The aim is to find the biaxial strain in the (001) plane at which the minimum direct gap of YAl3O6 (C2/m) reaches 5.51 eV, within 0.01 eV, using r2SCAN calculations in VASP 6.6.1. The available settings are -3.6, -2.4, -1.2 and 0 %, and runs at settings in between are not possible.

A first run at 0 % comes out at 5.38 eV. Too low at the extreme setting means the remaining settings are all on one side. The next run uses -1.2 % and returns 5.51 eV. Being within the tolerance, this result concludes the search.